PBEsol calculations in VASP are used to find the strain along [0001] under uniaxial stress at which Al3Pt2 (P-3m1) has a mean nearest-neighbour distance of 2.4788 Å, to within 0.0030 Å. The available settings are -2.4, -1.2, 0, +1.2 and +2.4 %, and no runs can be made at other values.

Initial setting 0 % gives 2.5142 Å. The last result is too high, and stretching a crystal usually moves its atoms apart. The next run therefore uses −1.2 % and gives 2.4972 Å. Drawing a straight line through the last two results gives about −2.5 %. −2.4 % is the nearest setting and yields 2.4796 Å. That is near enough to 2.4788 Å, so the search ends after three runs.